Wanted is the shear strain between [1-100] and [0001] at which the Drude plasma energy of TaB2 (P6/mmm) comes to 9.28 eV, give or take 0.01 eV. The answer comes from calculations with r2SCAN in the unnamed plane-wave code. The available settings are limited to 0, +1.8, +3.6 and +5.4 %.

The search begins at 0 %, which gives 9.32 eV.

The first run used an end setting. Its result is too high. So the remaining candidates all lie on one side. The run at +1.8 % comes next. It yields 9.28 eV. The result is close enough to the target. No further runs are needed.